Using rSCAN in GPAW 26.7.0, we calculate the Fermi velocity of 9 crystals of space group P-6m2 one by one until one reaches 5.115 ×10⁵ m/s, within 0.100 ×10⁵ m/s. All structures were first relaxed with r2SCAN. Only then were the listed properties calculated, with a different method. The mean atomic mass of each candidate is already known and is listed in the table below.

```
candidate  mean atomic mass (u)
TiMoGe2                    72.3
ZnSiN2                     30.4
CuAu2Sn                   144.0
CuPd2Sn                    98.8
BaAlSi                     64.1
BaAlPb                    123.8
BaAlGa                     78.0
BaAlSn                     94.3
BaAlGe                     79.0
```

Earlier data on crystals of space group P-6m2 show a tendency that helps here. Those with a higher mean atomic mass mostly also have a higher Fermi velocity, and the next candidate is chosen accordingly.

The search starts with CuPd2Sn, which gives 6.712 ×10⁵ m/s.

Because this is too high, we try TiMoGe2, which has a lower mean atomic mass (72.3 u), and obtain 3.776 ×10⁵ m/s.

A linear estimate through the last two results gives a mean atomic mass of about 84.4 u. Next is BaAlGe, with 79.0 u, the closest among the remaining candidates. The result is 5.075 ×10⁵ m/s.

The search ends with this crystal, after three runs.